A target band gap among crystals that contain indium

Calculations with r2SCAN in GPAW 26.7.0 are made, candidate by candidate, to find which of 10 crystals that contain indium reaches a band gap of 0.6 eV within 0.1 eV. The calculations were performed on structures relaxed in advance with PBE. Known values of mean atomic mass for all candidates are given in the following table.

```
candidate,structure,mean atomic mass (u)
GaInBN3,P3m1,39.56
AlGaInAs3,P3m1,72.72
Rb2InAgCl6,Fm-3m,60.63
InNi2Re,Heusler,104.60
TaInO4,Cmmm,59.96
InCuSe2,I-42d,84.08
In2SiGeO7,Cm,40.21
InAgTeS,I2_12_12_1,95.59
MnIn2Ni4Re,P4/mmm,88.19
Y3Al3In2N8,Pm,43.09
```

The choice is guided by earlier results for crystals that contain indium, in which a higher mean atomic mass mostly came with a smaller band gap. The first candidate is TaInO4, with a calculated band gap of 2.9 eV. As the last value lies above the target, InAgTeS, with a higher mean atomic mass of 95.59 u, follows. It yields 0.5 eV. This result is close enough to 0.6 eV, and the crystal is taken as the one sought. In total, two runs were made.